# Pressure needed for a chosen shear modulus in BeO (wurtzite)

At which pressure does the shear modulus of BeO (wurtzite) reach 144 GPa, within 1 GPa? We answer this with PET-OMAD-S calculations in UPET. We can only run the calculations at 0, 3, 6 and 12 GPa.

A first calculation at 12 GPa returns 154 GPa. The first run used an end setting and gave a value that was too high. Only settings on one side remain. The next is 3 GPa, which gives 147 GPa. The linear estimate is about -0.9 GPa. We use 0 GPa, the nearest setting, and obtain 143 GPa. That matches 144 GPa within the tolerance, and the search is done.

Below is the full list of runs, in the order they were made.

| pressure (GPa) | shear modulus (GPa) |
|---|---|
| 12 | 154 |
| 3 | 147 |
| 0 | 143 |